**Finding the pressure that gives TaAl3 (I4/mmm) a chosen lattice parameter c**

For TaAl3 (I4/mmm), the task is to find the pressure at which the lattice parameter c equals 8.4940 Å to within 0.0090 Å. The runs below are PBE calculations done in CP2K. Calculations are available at 0, 3, 6 and 9 GPa and at no other settings.

We start at 6 GPa. This gives 8.4404 Å. We know that pressure usually shortens the lattice parameters. With the current value too low, this points to 0 GPa as the next setting, which gives 8.5642 Å. From the last two runs, a linear estimate gives about 3.4 GPa. The run at 3 GPa, the nearest setting available, yields 8.4990 Å. That is close enough to 8.4940 Å, and no further runs are needed.